To find the strain along [111] under uniaxial stress at which Si3SnC4 (P-43m) had a volume per atom of 11.672 Å³, within 0.010 Å³, a series of GFN1-xTB calculations was run in tblite. Only the settings -1.6, -0.8, 0, +0.8 and +1.6 % were available for the runs.

The first value obtained, at 0 %, was 11.698 Å³. Because stretching a crystal usually gives it more volume, and the value obtained so far was too high, the appropriate next setting was -1.6 %. It gave 11.582 Å³. The runs at -1.6 % and 0 % lay on either side of the target, so -0.8 % was tried next. The result was 11.640 Å³. Although the target of 11.672 Å³ fell between the results for the neighbouring settings -0.8 % and 0 %, both missed it by more than the tolerance. The best of them was 0 %, which gave 11.698 Å³. A linear estimate put the target at about -0.36 %.